This experiment determines, with PBE in VASP, the pressure at which Co2NiSi6 (Immm) has a change in volume per atom within 0.3 % of -2.8 %. No setting other than 5, 10, 15 and 20 GPa can be used in the runs.

Run 1, at 20 GPa, gives -8.9 %.
Since the result at the extreme setting was already too low, the search continues on the one remaining side with 15 GPa, which gives -7.1 %.
On a linear estimate the target lies at about 3.1 GPa. Of the settings available, 5 GPa is nearest. It gives -2.7 %.
With this result inside the tolerance, the search is concluded.